# Biaxial strain in the (100) plane as a route to a target density in Mn2P2O7 (C2/m)

Which biaxial strain in the (100) plane gives Mn2P2O7 (C2/m) a density of 3.72 g/cm³, within 0.01 g/cm³, is determined here by calculations with AM05 in SIESTA 5.4.2. Runs could be performed at -1, -0.5, 0, +0.5 and +1 % and at no other settings.

To begin with, a run at -1 % gives 3.81 g/cm³. The value so far was too high. Since stretching a crystal usually lowers its density, the next run moved to -0.5 %, which gave 3.79 g/cm³.

Drawing a straight line through the last two results puts the target near +1.25 %, so the next run is at +1 %, the closest setting available. It gives 3.72 g/cm³. Since this is within the tolerance of the target value, the search was complete after three runs.